The volume per atom across crystals that contain nitrogen and the search for a desired value

The question is which of 13 crystals that contain nitrogen has a volume per atom of 19.67 Å³, to within 0.50 Å³. The volume per atom is calculated for one candidate at a time with tblite 0.8.0 at the GFN1-xTB level.

For each candidate, the mean atomic mass is available beforehand, as shown below.

```
candidate    structure  mean atomic mass (u)
AlGa3As3N         P3m1                    59
Al4Ga2As4PN       C222                    49
B4P3N            Pm-3m                    19
Al4As2PN         P-42m                    38
AlB5N6            P31m                    14
Ti2V2CN           C2/m                    37
FeB3N4           P-6m2                    18
ZrSi4GeN8          R3m                    28
InB3As2N2          R3m                    41
B2PN             P-4m2                    17
TiSi2N4          I-42d                    23
Al3InAs3N           Cm                    54
Si4GeSnN8           Pm                    30
```

The choice is guided by earlier results for crystals that contain nitrogen, in which the volume per atom is mostly larger where the mean atomic mass is higher. We begin with Ti2V2CN, which gives 11.08 Å³. The next candidate, AlGa3As3N, has a higher mean atomic mass, namely 59 u, since the last result was too low. Its value is 20.65 Å³. A linear estimate places the target at a mean atomic mass of about 57 u, and the remaining candidate nearest to it is Al3InAs3N, whose mean atomic mass is 54 u. Its result is 19.51 Å³. This is the crystal that was looked for, and no further candidates need be examined.